The task is to identify, from 10 crystals that contain indium, a crystal whose effective electron mass equals 0.095 mₑ within 0.020 mₑ. I proceed candidate by candidate, calculating the effective electron mass with mBJ in VASP. The geometries come from an earlier relaxation with r2SCAN.

From earlier calculations, the minimum direct gap of each candidate is already known. I list these values in the following table.

| candidate | minimum direct gap (eV) |
|---|---|
| GaIn5As6 (P31m) | 0.7 |
| Sc5InN6 (Cm) | 2.8 |
| Sc3Al2InN6 (Pmm2) | 2.0 |
| In4SiO8 (C2/m) | 3.2 |
| GaIn4Sb5 (I-4) | 0.4 |
| MgZn2GaInO6 (Pm) | 2.4 |
| InPO4 (Cmmm) | 3.0 |
| Sc3Al2InN6 (Amm2) | 2.6 |
| AlIn3N4 (Pm) | 1.4 |
| In3BN4 (Pm) | 1.1 |

To choose among the candidates, I rely on a trend seen in earlier results for crystals that contain indium: where the minimum direct gap is larger, the effective electron mass is mostly larger as well.

For AlIn3N4, the first candidate, I obtain 0.174 mₑ.

Too high. The next choice is therefore In3BN4, with a smaller minimum direct gap of 1.1 eV. Its result is 0.168 mₑ.

The result is above the target. Moving to a smaller minimum direct gap, I took GaIn5As6, at 0.7 eV, which gives 0.051 mₑ.

In all, I made three runs in this search. On the evidence of those runs and of the rule by which candidates were chosen, the crystal I was seeking should have a minimum direct gap between 0.7 eV and 1.1 eV, but no candidate left untried lies in that interval. The closest value among my results was 0.051 mₑ, obtained for GaIn5As6.